Which of 10 crystals that contain indium has a bulk modulus of 192.40 GPa, within 2.00 GPa? The bulk modulus is calculated for one candidate at a time with PET-OMat-S in UPET 0.3.1.

For each candidate, the mean nearest-neighbour distance is already known from previous calculations:

```
candidate    structure  mean nearest-neighbour distance (Å)
Al2GaIn2P5          Cm                                 2.42
Sc6InN7           R-3m                                 2.26
LiIn         CsCl type                                 2.95
GaIn2Sb2P         P3m1                                 2.65
InTlSbN           P3m1                                 2.43
InPtSn          P4/mmm                                 2.80
Ga5InP6           Pmm2                                 2.40
AlGaIn2Sb4          Pm                                 2.73
Ga3In3As4P2         Cm                                 2.49
Al4GaInSb6        P3m1                                 2.71
```

The choice of candidate follows a pattern seen earlier for crystals that contain indium. Where the mean nearest-neighbour distance is larger, the bulk modulus is mostly lower.

1. The first candidate is LiIn, with a bulk modulus of 29.41 GPa.
2. The result is below the target. We turn to Sc6InN7, whose mean nearest-neighbour distance is smaller at 2.26 Å, and obtain 191.35 GPa.

The search stops here, since this crystal meets the requirement. It took two runs.